This section identifies which of 11 crystals of space group P4/mmm has a volume per atom of 13.16 Å³, within 0.50 Å³. We calculated candidates one by one with PBEsol in VASP.

The table lists the mean atomic mass of each candidate, which was already known.

| candidate | mean atomic mass (u) |
|---|---|
| Sc2InCo | 65.9 |
| Al4Co2NiIr | 59.6 |
| Ba2VBiO6 | 63.1 |
| TaCu2Ir | 125.1 |
| BaZrPb6 | 184.0 |
| NaNb4O5F | 44.9 |
| Na3Ag2 | 56.9 |
| Ba4Zr2HfSnO12 | 61.0 |
| LuPb2AsO6 | 76.0 |
| Fe6CoNi5 | 57.3 |
| Ca2CrNiO6 | 28.7 |

Earlier results for crystals of space group P4/mmm show that those with a higher mean atomic mass mostly have a larger volume per atom. We used this to guide the choice. We began with Ca2CrNiO6, which gives 10.20 Å³. The value is too low. The next candidate, NaNb4O5F, has a higher mean atomic mass of 44.9 u and gives 12.75 Å³. Its value matches 13.16 Å³ within the tolerance, so this crystal is the one we looked for.